# Search for the strain along [001] under uniaxial stress that gives Ga5InN6 (Cm) the wanted band gap

For Ga5InN6 (Cm), the strain along [001] under uniaxial stress was sought at which the calculated band gap equals 0.977 eV within 0.010 eV. All runs used WC in GPAW. Before these calculations, the structures had been relaxed with r2SCAN. At 0, +1, +2 and +3 %, and at no other setting, runs could be performed.

At 0 %, the initial value is 1.212 eV. Here the opening run sat at a limit of the range and came out too high. The search therefore turns to the remaining side, where +2 % gives 1.063 eV.

The linear estimate based on the last two runs is about +3.2 %. Running at the nearest available setting, +3 %, yields 0.980 eV. That is close enough to 0.977 eV, and the search concludes after three runs.